Which of the crystals that contain zinc has the band gap we want

I looked for a crystal with a band gap of 0.703 eV, within 0.100 eV, among 11 crystals that contain zinc, working through them one at a time with PBEsol in VASP.

Each candidate's mean nearest-neighbour distance was already available from earlier calculations, and the table below lists them.

| candidate | structure | mean nearest-neighbour distance (Å) |
|---|---|---|
| Mn3Zn4Re | P4/mmm | 2.56 |
| Ti3TaZn2Si2 | Cmme | 2.71 |
| ZnCd2CuGe2O8 | Pm | 1.98 |
| Mg3ZnC4N8 | R-3m | 1.47 |
| Zn2GaAgO4 | P2/m | 2.01 |
| HfTiZn2Cu4Se8 | C2 | 2.41 |
| MgZn5Se6 | Pmm2 | 2.45 |
| ZnCr2O4 | I4_1/amd | 1.96 |
| Zn2Cd3Se5 | R3m | 2.53 |
| ZnBe2N2 | P-3m1 | 1.85 |
| Zn2CdHgTe4 | R3m | 2.69 |

Earlier results for crystals that contain zinc show that those with a larger mean nearest-neighbour distance mostly have a smaller band gap, and I used this to guide the choice. I started with Ti3TaZn2Si2, whose band gap came out at 0.000 eV. The value fell short, so I went on to HfTiZn2Cu4Se8, whose mean nearest-neighbour distance of 2.41 Å is smaller. It came out at 0.729 eV. That makes this crystal the one being looked for, and the search stops here.